Finding the share of P replaced by Sb that sets the bulk modulus of ZnGeP2 (I-42d)

We look for the share of P replaced by Sb that brings the bulk modulus of ZnGeP2 (I-42d) to 53.4 GPa. A deviation of 2.0 GPa is allowed. The method is r2SCAN, in the unnamed code. The choice of setting is limited to 0, 25, 50, 75 and 100 %.

At 0 %, the first run gives 84.4 GPa. The first value was too high, and it came from an end setting. Only one direction is open. The next run uses 50 % and gives 64.9 GPa.

Draw a straight line through the last two results. It meets the target near 79 %. So the next run is at 75 %, which gives 58.8 GPa. The last two runs give a straight line. It reaches the target at about 97 %. We run at 100 %, the nearest setting, and get 52.9 GPa. This meets the target 53.4 GPa. No further runs are needed.